Among 10 crystals that contain cadmium, a crystal is sought whose Fermi velocity is 6.5 ×10⁵ m/s ± 0.3 ×10⁵ m/s. Candidates are calculated one by one with LDA in GPAW. The atomic positions and cell shapes come from an earlier relaxation with r2SCAN.

The mean atomic mass of each candidate, known beforehand, is given in the table.

```
candidate	structure	mean atomic mass (u)
CdTe	rock salt	120.0
Cd2TeS	P4/mmm	96.1
CdPtTeSe	P4/mmm	128.5
CdTe	NiAs type	120.0
CdPbSeS	P4/mmm	107.7
CdSiN2	R-3m	42.1
CaCdAu2	Heusler	136.6
CdCoO2	P4/mmm	50.8
CdSiTeC	R3m	70.0
CdO	rock salt	64.2
```

For crystals that contain cadmium, earlier results indicate that the Fermi velocity is mostly higher where the mean atomic mass is higher. The search uses this as a guide.

The first run, on CdSiTeC, yields 3.2 ×10⁵ m/s. Too low. Next: CdPbSeS, with a higher mean atomic mass (107.7 u). Result: 6.5 ×10⁵ m/s. This is the crystal sought. The search is complete after two runs.